Tuning the refractive index of Ge2CO2 (I-4m2) by share of Ge replaced by Si

For Ge2CO2 (I-4m2), the share of Ge replaced by Si is sought at which the refractive index equals 2.16 to within 0.01. The runs use PBE+D3(BJ) in VASP. Calculations can be done at 0, 25, 50, 75 and 100 % and at no other setting.

Starting at 0 %, the result is 2.24. A value that is too high at the outermost setting leaves a single direction open. The search therefore continues with 25 % and obtains 2.16. This agrees with 2.16 to within the tolerance, and the search is complete.